## Search over biaxial strain in the (0001) plane for a target in-plane stress of CdSnO3 (R32)

At which biaxial strain in the (0001) plane does the in-plane stress of CdSnO3 (R32) reach 3.642 GPa, within 0.800 GPa? MACE-MPA-0 calculations in MACE 0.3.16 are used to find out. No settings other than -3, -1.5, +1.5 and +3 % can be run.

We start at +3 % and obtain 7.879 GPa.

The current value is too high. It is known that more stretching needs more tensile stress. Accordingly, −1.5 % comes next and yields −4.120 GPa.

A linear estimate from the last two points gives about +1.4 %. The closest setting available, +1.5 %, gives 4.012 GPa.

That matches the target of 3.642 GPa within the tolerance, and the search stops here.

For reference, the full sequence of runs is tabulated below.

| strain (%) | in-plane stress (GPa) |
|---|---|
| 3 | 7.879 |
| −1.5 | −4.120 |
| 1.5 | 4.012 |